One candidate at a time, the longitudinal speed of sound of 8 crystals of space group I4/mmm is calculated with PBEsol in VASP 6.6.1 until one lies within 0.10 km/s of 6.24 km/s. The table below lists the volume per atom for each candidate, taken from earlier calculations.

```
candidate  volume per atom (Å³)
Li3BrCl2                   17.5
Ca4As2O                    22.2
CaRh2P2                    15.3
SrRh2Ge2                   18.6
VNi3                       10.8
CrSi2                      11.6
ScCo2Si2                   13.3
Co2Ag                      12.6
```

Earlier results for crystals of space group I4/mmm show that those with a larger volume per atom mostly have a lower longitudinal speed of sound, and this guides the choice. First in line is Ca4As2O, whose longitudinal speed of sound is 5.87 km/s. The value lies below the target, so the search turns to a smaller volume per atom and takes Li3BrCl2, at 17.5 Å³. This gives 4.75 km/s. With Li3BrCl2, the result moves away from the target, so the volume per atom cannot be all that matters. The search proceeds. Since the result is below the target, the next candidate has a smaller volume per atom. The choice is ScCo2Si2 (13.3 Å³), which gives 7.40 km/s. Drawing a straight line through the two latest results gives a volume per atom of about 15.1 Å³. Among the remaining crystals, CaRh2P2 (15.3 Å³) is nearest, with a result of 6.21 km/s. With this result, the crystal sought has been found.